Problem: which of 11 crystals of space group Pm has a density of 6.53 g/cm³, to within 0.20 g/cm³? We calculate the density with rVV10 in the unnamed code, one candidate at a time.

The table lists the mean atomic mass of the candidates, which is known in advance.

```json
[
  {"candidate": "GeSnTeSe", "mean atomic mass (u)": 99},
  {"candidate": "Bi3SbSe4S2", "mean atomic mass (u)": 113},
  {"candidate": "Hg6Sn2Te3Se5", "mean atomic mass (u)": 139},
  {"candidate": "WMo3S12", "mean atomic mass (u)": 54},
  {"candidate": "MgGeSn2O4", "mean atomic mass (u)": 50},
  {"candidate": "Pt2Mo2Te7Se", "mean atomic mass (u)": 130},
  {"candidate": "GePb3Se4", "mean atomic mass (u)": 126},
  {"candidate": "Al4B4PN7", "mean atomic mass (u)": 18},
  {"candidate": "NbWSe2S2", "mean atomic mass (u)": 83},
  {"candidate": "TiSnPb2S6", "mean atomic mass (u)": 77},
  {"candidate": "HfTiSe6", "mean atomic mass (u)": 88}
]
```

Earlier results for crystals of space group Pm show that those with a higher mean atomic mass mostly have a higher density. We use this to decide which candidate to try next.

The first candidate is Al4B4PN7, and its density comes out as 2.53 g/cm³.

The result is below target, so GeSnTeSe, with a higher mean atomic mass of 99 u, is next. It gives 5.58 g/cm³.

Drawing a straight line through the last two results, we expect the target at a mean atomic mass of roughly 124 u. We take GePb3Se4 (126 u) and obtain 6.80 g/cm³.

The linear estimate through the last two points is a mean atomic mass of about 120 u. We calculate Bi3SbSe4S2, whose mean atomic mass of 113 u is closest, and get 6.58 g/cm³.

That makes it the crystal we set out to find.